Calculations with PBE, performed in CP2K, are used to determine the biaxial strain in the (0001) plane at which SiSn (R3m) attains a density of 4.358 g/cm³, to within 0.005 g/cm³. The set of settings at which calculations were possible is limited to -1.5, -1, -0.5 and 0 %.

The starting point is -1 %, for which the calculation returns 4.391 g/cm³. Given that the present result is too high, and given that stretching a crystal usually lowers its density, the appropriate next setting is 0 %. It gives 4.326 g/cm³.

A straight line through the last two results reaches the target at about -0.49 %. The nearest available setting is -0.5 %, which gives 4.358 g/cm³. The target is thus reached within the tolerance, and the search ends here.

All of the calculations mentioned in the preceding paragraphs are summarised below in chronological order.

```
strain (%)  density (g/cm³)
-1                    4.391
0                     4.326
-0.5                  4.358
```